Which of 11 crystals that contain gallium had a Young's modulus of 159.68 GPa, within 4.00 GPa? We calculated one candidate after another with PET-OMat-S in UPET.

The volume per atom of each candidate was known from earlier calculations:

| candidate | volume per atom (Å³) |
|---|---|
| Al3Ga3Co2Pt2 (Pm) | 15.15 |
| Y2AlGaPt8 (Cmmm) | 17.98 |
| Ta6GaPb (Pm-3) | 18.48 |
| AlGa2In2As2P3 (Cm) | 24.05 |
| AlGa5N6 (R3) | 11.56 |
| YGa3 (Cu3Au type) | 19.78 |
| AlGa5SbAs5 (Pm) | 24.84 |
| Ga5AsP3N (Cm) | 19.27 |
| VGaGeC (P3m1) | 15.54 |
| Al3Ga2Sb2As3 (Cm) | 26.01 |
| AlGaCu2Te4 (I-4) | 28.10 |

The choice was guided by earlier results for crystals that contain gallium: a larger volume per atom mostly went with a lower Young's modulus. The first candidate was AlGa2In2As2P3, with a Young's modulus of 91.10 GPa. The result was below the target, so Ta6GaPb came next, at a smaller volume per atom of 18.48 Å³. It gave 102.83 GPa. This was too low, so the next candidate had a smaller volume per atom: Al3Ga3Co2Pt2, at 15.15 Å³. It gave 160.17 GPa. It met the target of 159.68 GPa, so no further crystals were examined.